### Matching a specified Debye temperature among crystals of space group P3m1

Among 14 crystals of space group P3m1, a crystal with a Debye temperature of 312 K (tolerance 20 K) is sought. Each candidate is calculated separately with PET-MAD-S 1.6 in UPET 0.3.1.

Table: volume per atom of each candidate, taken from earlier calculations.

| candidate | volume per atom (Å³) |
|---|---|
| GaB2SbAs2 | 18.072 |
| ReWMoO9 | 13.464 |
| Al3CuAg | 16.182 |
| HfTiPC | 13.880 |
| BeHgS2 | 19.612 |
| GaIn2SbAs2 | 28.627 |
| Al2BAsP2 | 18.318 |
| MgZnSeS | 22.785 |
| Ge8Sn4Te8Se3S | 28.081 |
| NbVN2 | 11.819 |
| CuAg2Sn | 18.048 |
| Zr3WMo2N6 | 11.226 |
| CuAgAuSn | 18.089 |
| VGe2B | 15.149 |

The choice is guided by earlier results for crystals of space group P3m1: in these, the Debye temperature is mostly lower where the volume per atom is larger. The first candidate is Ge8Sn4Te8Se3S. Its Debye temperature is 204 K. Below target. Selecting a smaller volume per atom: MgZnSeS, volume per atom 22.785 Å³, result 302 K. This crystal meets the criterion, which concludes the search.